Among 10 crystals that contain silicon, one is sought whose minimum direct gap equals 2.8 eV to within 0.2 eV. Calculations with G0W0@PBE in VASP are made for a single candidate at a time. Structural relaxation was carried out separately, with PBE, before the present calculations were run.

Each candidate's mean atomic mass is known beforehand and is given in the table below.

```
candidate    structure  mean atomic mass (u)
CrSi2           P6_222                 36.06
TiSiO4          I4_1md                 23.32
Ti2PdPtSiGe       Pmm2                 82.99
Zr2SiGeO8          I-4                 34.26
Si3Sn2C5          P3m1                 38.17
SiC3             P-4m2                 16.03
Si5GeC6           P31m                 23.76
Si2Ge             C2/m                 42.93
SiGeO4          I4_1md                 27.45
MgIn2SiO6        P-6m2                 37.80
```

Earlier results for crystals that contain silicon show that those with a higher mean atomic mass mostly have a smaller minimum direct gap, and this guides the choice of candidates.

Starting with CrSi2 gives a minimum direct gap of 0.6 eV.

The value falls short of the target, so the next candidate should have a lower mean atomic mass. SiC3, at 16.03 u, gives 2.8 eV.

This is the crystal that was sought, and the search ends here.